**Tuning the maximum zone-centre phonon frequency without LO shift of SiGe (Ama2) through the strain along [100] under uniaxial stress**

The aim of this part of the work was to locate the strain along [100] under uniaxial stress for which the maximum zone-centre phonon frequency without LO shift of SiGe (Ama2) equals 478.06 cm⁻¹ within a tolerance of 0.80 cm⁻¹. The calculations were carried out with PET-MAD-S 1.6 in UPET. Since runs are possible only at -1.6, -0.8, 0, +0.8 and +1.6 %, the answer is restricted to these values.

We began at 0 %, where the calculation yields 473.83 cm⁻¹. Being too low, this result called for a second run to establish the direction of change. At +0.8 %, we obtain 469.52 cm⁻¹. The straight line defined by the last two results crosses the target at approximately -0.79 %, so the next run was made at -0.8 %, the nearest available setting. It yields 478.01 cm⁻¹. This value lies within the tolerance, so the search was complete after three runs.